# LaYAlGaO6 (R3): biaxial strain in the (0001) plane required for a given in-plane stress

This report covers a search for the biaxial strain in the (0001) plane that gives LaYAlGaO6 (R3) an in-plane stress of 10.379 GPa within 1.000 GPa, based on PBE calculations in VASP 6.6.1. Calculations are restricted to the settings -3, -1.5, +1.5 and +3 %.

Run 1 at -1.5 %: -6.211 GPa.

Status: the value is too low. It is known that more stretching needs more tensile stress. Setting +3 % lies on the side this indicates, and its result is 10.756 GPa. This is within tolerance of the target, and the search ends.